The task is to find, among 14 crystals that contain gallium, a crystal with a Debye temperature of 457.13 K, within 20.00 K. Candidates are calculated one after another with SevenNet-l3i5 in SevenNet 0.13.0.

For each candidate, the volume per atom has already been calculated. These values are collected in the following table.

| candidate | volume per atom (Å³) |
|---|---|
| AlGaPbO4 (Cc) | 15.258 |
| Al3GaSe6 (R-3) | 22.181 |
| Al4GaBi3O12 (R3) | 10.914 |
| Sc2GaN3 (P-3m1) | 10.944 |
| Sc3AlGa4O12 (R3) | 10.569 |
| GaCuHg2S4 (Aem2) | 22.749 |
| AlGaIn2O4 (P-3m1) | 12.773 |
| AlGa3In2N6 (P31m) | 12.853 |
| AlGa6As5P2 (Cm) | 22.788 |
| GaBiO3 (C2/m) | 13.817 |
| YGaO3 (P6_3/mmc) | 12.806 |
| Ga3In2N5 (C2) | 13.377 |
| Ga2In3Sb3As2 (Cm) | 30.972 |
| Ga2SbAs (P-4m2) | 26.604 |

Earlier results for crystals that contain gallium show that those with a larger volume per atom mostly have a lower Debye temperature. This guides the choice of the next candidate.

Starting with YGaO3, the Debye temperature is found to be 500.55 K. The result exceeds the target. The next candidate therefore has a larger volume per atom: AlGaPbO4 (15.258 Å³), which gives 318.70 K. From the last two results, a linear estimate places the target near a volume per atom of 13.391 Å³. Ga3In2N5, with 13.377 Å³, is the nearest candidate left and gives 464.46 K. This agrees with the target of 457.13 K within the tolerance, which identifies the crystal sought after three runs.